At what pressure does SiGe2SnO8 (Imm2) have a minimum direct gap of 2.38 eV, within 0.03 eV? Calculations with LDA in GPAW answer this. Of all possible settings, only 0, 4, 8 and 12 GPa are covered by calculations.

A first calculation at 12 GPa returns 2.53 eV. Too high a value at the very first setting, which lies at one end of the range, leaves settings on one side only. Of these, 8 GPa is tried next and gives 2.36 eV.

That result meets the target of 2.38 eV within the tolerance, so no further runs are needed. By interpolation, the setting for exactly 2.38 eV is about 8.47 GPa.